Which of the crystals of space group I-4m2 has the band gap I want?

I look for a band gap of 6.5 eV, within 0.2 eV, among 10 crystals of space group I-4m2. The calculations are done with r2SCAN in GPAW, one crystal at a time.

For each candidate the formation energy is already available from earlier calculations. I list them here.

```
candidate,formation energy (eV/atom)
KScF4,-3.7031
PbBiSbTe4,-0.1496
Hf2SiSnO8,-2.9561
Al2InSb3,-0.2563
Al3As2P,-0.6688
Ga3As2P,-0.4671
ZrBN2Cl,-1.3634
ScNbO4,-3.3420
In3As2P,-0.3891
CdHgSeS,-0.5209
```

Earlier results tell me that, for crystals of space group I-4m2, the band gap mostly goes down when the formation energy goes up. This guides which candidate I try next.

Starting with PbBiSbTe4, I get 0.0 eV. That is too low, so I turn to a crystal with a lower formation energy: KScF4, at -3.7031 eV/atom. It gives 6.5 eV. That is within the tolerance, so this is the crystal I was looking for.